The biaxial strain in the (10-10) plane giving a minimum direct gap of 0.569 eV ± 0.020 eV for AlInAsP (R3m) is sought. Runs are made with PBEsol in GPAW. Calculations can be carried out at -2, -1, 0, +1 and +2 % and at no other settings.

The search begins at 0 %, which gives 0.748 eV. This is too high. The direction is not known from one run, so a second run is made at −2 %. It gives 0.787 eV. Wrong direction. A run on the other side, at +1 %, gives 0.582 eV. The value is within the tolerance, and the search was stopped here, after three runs.